**Finding the biaxial strain in the (100) plane that gives ZrHfTi2O8 (C222) a chosen density**

Calculations with vdW-DF in SIESTA determine the biaxial strain in the (100) plane that brings the density of ZrHfTi2O8 (C222) to 5.01 g/cm³ within 0.01 g/cm³. Only the settings -2, -1, 0, +1 and +2 % are available for runs.

Starting at 0 %, the result is 5.10 g/cm³.

Current value: too high. Because stretching a crystal usually lowers its density, the search moves to +2 % and obtains 5.01 g/cm³. That matches 5.01 g/cm³ within tolerance, and the search stops here, after two runs.